This section asks which of 11 crystals of two elements reaches a longitudinal speed of sound of 2.91 km/s, to within 0.20 km/s. Candidates are calculated one by one with MACE-MPA-0 in MACE.

The following table lists the mean atomic mass, which is known for every candidate.

```
candidate           mean atomic mass (u)
Si7Ge (P-43m)                         34
CaGa5 (F-43m)                         65
FeSi (CsCl type)                      42
AgAu (P4/mmm)                        152
ScIn3 (Cu3Au type)                    97
NaSb (P4/mmm)                         72
Ge7C (Amm2)                           65
GeTe (R3m)                           100
ZrS (WC type)                         62
GaAs (wurtzite)                       72
ScPt5 (P6/mmm)                       170
```

Among crystals of two elements, a higher mean atomic mass mostly goes with a lower longitudinal speed of sound, as earlier results show. The search uses this to choose the next candidate.

The search starts with GaAs, which gives 4.62 km/s.

Since the result is too high, GeTe is chosen next for its higher mean atomic mass of 100 u. It yields 2.96 km/s.

This crystal is therefore the one that was sought.